For Ti3Ta3Al2C4 (P3m1), we vary the biaxial strain in the (10-10) plane and calculate the volume per atom with MACE-MPA-0 in MACE until it meets 12.88 Å³, within 0.02 Å³. The search is limited to the settings -1, -0.5, 0, +0.5 and +1 %.

The first run, at 0 %, gives 12.80 Å³. Because stretching a crystal usually gives it more volume, a result that is too low points to +0.5 % as the next setting. That run gives 12.89 Å³. The result matches the target of 12.88 Å³ within the tolerance, and the search stops after two runs. An interpolation between the runs places a value of exactly 12.88 Å³ near +0.444 %.